A wanted mean nearest-neighbour distance for Si2GeN4 (Pm): finding the right biaxial strain in the (100) plane

The task is to find the biaxial strain in the (100) plane at which Si2GeN4 (Pm) has a mean nearest-neighbour distance of 1.767 Å, within 0.001 Å. For this, calculations are made with GFN1-xTB in tblite. It should be kept in mind that runs are possible at -1.5, -0.75, 0, +0.75 and +1.5 % and at no other settings.

A value of 1.774 Å is found in the first run, which is made at 0 %.

A value that is too high has been obtained. As stretching a crystal usually moves its atoms apart, the next run is made at -1.5 %. This run yields 1.766 Å.

The result is close enough to the target, 1.767 Å, and no further runs are needed. In total, two runs were made.